For GaCuO2 (P3m1), we look for the pressure at which the density equals 5.39 g/cm³ to within 0.02 g/cm³. Each run uses PBE in CP2K 2026.2. Only the settings 0, 2, 4 and 6 GPa can be computed, and the search is restricted to them.

At 4 GPa, the first result is 5.60 g/cm³.
So far the result is too high. It is known that pressure raises the density. This points to 2 GPa as the next setting, which yields 5.50 g/cm³.
Drawing a straight line through the last two points gives about -0.2 GPa. The nearest setting we can use, 0 GPa, yields 5.39 g/cm³.
With this, the target is met and the search is complete.